## Matching a desired volume per atom within crystals of space group Fmm2 that contain copper

Which of 8 crystals of space group Fmm2 that contain copper has a volume per atom of 11.4 Å³, within 0.1 Å³? Candidates are calculated one at a time with PBE in the unnamed plane-wave code.

The mean atomic mass of each candidate is already known and is listed below.

\begin{tabular}{lr}
\hline
candidate & mean atomic mass (u) \\
\hline
Co3Ni2CuRh2 & 70.4 \\
NiCuRh & 75.0 \\
CoNiCu & 60.4 \\
Cu3W4 & 132.3 \\
CuAg11Sn4 & 107.8 \\
CoNi2Cu3Rh2 & 71.6 \\
NiCuIr & 104.8 \\
NiCuRu & 74.4 \\
\hline
\end{tabular}

For crystals of space group Fmm2 that contain copper, earlier results link the mean atomic mass to the volume per atom. Those with a higher mean atomic mass mostly have a larger volume per atom. The search makes use of this trend.

The search starts with NiCuIr, which gives 13.0 Å³.

Too high a result calls for a lower mean atomic mass. The candidate NiCuRh, at 75.0 u, gives 12.7 Å³.

The value lies above the target. The next choice is CoNiCu, with a lower mean atomic mass of 60.4 u. It gives 11.4 Å³.

This value is within the tolerance. The search ends with this crystal, after three runs.